I searched for the pressure at which the calculated electronic permittivity of Rb2S (antifluorite) equals 3.300 within 0.005. All runs used PBEsol in Quantum ESPRESSO. Only a fixed set of settings could be run, namely 0, 1, 2 and 3 GPa.

At 0 GPa, the first calculation yielded 3.267.
At the extreme setting used first, the result came out too low. This left settings on one side only, and the following run, at 2 GPa, gave 3.337.
The last two runs, joined by a straight line, point to about 0.9 GPa. I therefore calculated at 1 GPa and obtained 3.301.
This meets the target: at 1 GPa, the value is 3.301. The search took three runs.